The question addressed here is at which pressure the effective hole mass of MnO2 (P4_2nm) comes to 1.647 mₑ within 0.004 mₑ. Calculations with r2SCAN+rVV10 in VASP provide the answer. The geometries used here come from an earlier relaxation with r2SCAN. Runs can be carried out at 0, 4, 8 and 12 GPa, and at no other setting.

The first run, at 0 GPa, gives 1.725 mₑ. The value from the first run, made at the end of the available range, is too high. The search accordingly moves to the settings that remain on one side, beginning with 8 GPa, which gives 1.668 mₑ. The last two runs, joined by a straight line, point to roughly 10.9 GPa. At 12 GPa, the closest setting that can be used, the result is 1.645 mₑ. With the result inside the tolerance, the search is complete after three runs.